## Searching crystals that contain aluminium for a given band gap

The search covers 8 crystals that contain aluminium. Target: a band gap of 1.8 eV, within 0.2 eV. Each candidate is calculated in turn, with AK13 in VASP. Before these calculations, each structure was relaxed with PBEsol.

Below, each candidate appears with its known mean atomic mass.

```
candidate,structure,mean atomic mass (u)
AlInS2,C2/c,51.5
YAl2InN4,P3m1,39.2
AlInTe2,I4/mcm,99.3
LiAlO2,R-3m,16.5
Li3Al2GaO6,C2/m,20.0
ScAl2InN4,P3m1,33.7
AlInSe2,C2/c,74.9
Li3AlGa2O6,C2/m,23.6
```

Earlier results for crystals that contain aluminium show a trend. Those with a higher mean atomic mass mostly have a smaller band gap. This guides the choice.

1. First up: ScAl2InN4, with a calculated band gap of 2.4 eV.
2. The result exceeds the target. So the search moves to a higher mean atomic mass, picking YAl2InN4 (39.2 u). The result is 2.3 eV.
3. A straight line through the last two results points to a mean atomic mass of roughly 66.7 u. Among those left, AlInSe2 is nearest with 74.9 u. Its result is 0.6 eV.
4. The linear estimate calls for a mean atomic mass near 49.7 u. The closest remaining candidate is AlInS2, with 51.5 u. The result is 1.0 eV.

The search ends without a match. Based on the results so far and the rule that guided the search, the wanted crystal should have a mean atomic mass between 39.2 u and 51.5 u. No untried candidate falls in that range. The closest result was that of YAl2InN4, at 2.3 eV.